### Finding a crystal with the wanted density of states near the Fermi level among films that contain germanium

Using PBE in the unnamed plane-wave code, I went through 9 films that contain germanium one at a time to find one with a density of states near the Fermi level of 0.506 states/eV per atom, allowing 0.010 states/eV per atom. The table below lists the mean nearest-neighbour distance of each candidate, taken from earlier calculations.

```
candidate        crystal structure                     film  mean nearest-neighbour distance (Å)
GePb2(100)                   I-4m2                    4.7 Å                               2.9723
WMo3Si2Ge2(100)                  –   10 Å, W at the surface                               2.5193
Mn2SiGe(100)                  P2_1                   13.8 Å                               2.3573
NiPdSiGe(100)               Pmn2_1                    3.5 Å                               2.2711
NiPd2IrGe2(010)             P2_1/m                    5.7 Å                               2.4369
MoSiGe(100)                 Pmn2_1                    5.1 Å                               2.5226
GePb3C2(11-20)                P3m1                    6.0 Å                               2.1930
PdPtSiGe(010)               Pmc2_1                   18.5 Å                               2.4400
Ni2SiGe(010)                     –  12 Å, Ge at the surface                               2.3051
```

Earlier results for films that contain germanium showed that those with a larger mean nearest-neighbour distance mostly had a higher density of states near the Fermi level, so I used that to guide the choice.

The search began with NiPd2IrGe2(010), for which I got 0.579 states/eV per atom. Since the value was too high, I went for Ni2SiGe(010), with a smaller mean nearest-neighbour distance of 2.3051 Å. It came out at 0.515 states/eV per atom. That was within the tolerance of the target, so this crystal was the one I was looking for.